## Determination of the biaxial strain in the (001) plane that sets the density of W3Mo2 (C2/m)

Target: a density of 15.25 g/cm³ for W3Mo2 (C2/m), within 0.03 g/cm³. Variable: biaxial strain in the (001) plane. Method: r2SCAN in VASP. Runs are possible only at the following settings: -1.6, -0.8, 0, +0.8 and +1.6 %.

The search starts at -1.6 %, which gives 15.88 g/cm³. -0.8 % is chosen next because the value so far is too high and stretching a crystal usually lowers its density. It gives 15.72 g/cm³. By a linear estimate through the last two points, the target lies at about +1.55 %. The next run uses +1.6 % and yields 15.26 g/cm³. This is within the tolerance of the target, and the search stops after three runs.